### Searching crystals that contain barium for a target formation energy

This section searches 13 crystals that contain barium for one whose formation energy is -0.651 eV/atom, within 0.100 eV/atom. Each candidate is calculated in turn with PBEsol in CP2K 2026.2. Values of the mean nearest-neighbour distance for all candidates come from earlier calculations and are shown here.

```
candidate   structure  mean nearest-neighbour distance (Å)
BaCaZr2O6        Amm2                                2.161
Ba3ZnO          Pm-3m                                2.955
BaAlGe          P-6m2                                2.890
BaSrZrTiO6       Pmm2                                2.148
BaSrNb2O6      P4/mmm                                2.201
Ba2Ag2BiSb      P-6m2                                3.110
Ba2CuTeSe6       I4/m                                2.717
Ba2BrN           R-3m                                2.968
Ba2ZrSnO6       Fm-3m                                2.262
Ba2ZrNbO6       Fm-3m                                2.226
BaCaTi2O6        P4mm                                2.065
Ba2ZnMoO6       Fm-3m                                2.142
BaNbAg2Sb4       P4mm                                2.958
```

Since earlier results for crystals that contain barium show a larger mean nearest-neighbour distance mostly going with a higher formation energy, the mean nearest-neighbour distance is used to guide the choice.

1. For the first candidate, BaCaZr2O6, the calculated formation energy is -3.320 eV/atom.
2. With the value too low, a candidate with a larger mean nearest-neighbour distance follows. Ba2Ag2BiSb, whose mean nearest-neighbour distance is 3.110 Å, gives -0.681 eV/atom.

This matches the target of -0.651 eV/atom, so the search stops with this crystal.